This search goes through 14 crystals of space group I4/mmm one at a time, calculating the mean nearest-neighbour distance with MACE-MPA-0 in MACE, until one reaches 3.144 Å within 0.030 Å. Known values of mean atomic mass for all candidates:

```
candidate,mean atomic mass (u)
Rb2Li2Br2O,51.52
YRu2P2,70.60
InO,65.41
ZnPb2Te3,143.76
Sc2Ga2As3N,58.52
Sn5Se4O,92.54
HfNb2N3,67.72
MnNi4Cu3,60.04
MnCo5Pt2,92.47
LuPd2Si2,88.80
Ta3Cu4,113.86
Zr2Cd,98.29
Ta2Cu3,110.51
Ca4TaNbAl2O12,34.01
```

Earlier results for crystals of space group I4/mmm show that those with a higher mean atomic mass mostly have a larger mean nearest-neighbour distance, which guides the choice here.

A first run on Rb2Li2Br2O returns a mean nearest-neighbour distance of 2.625 Å. As the result is below the target, the next candidate should have a higher mean atomic mass. Zr2Cd, at 98.29 u, comes out at 3.148 Å. This is the crystal we were looking for, so the search stops here.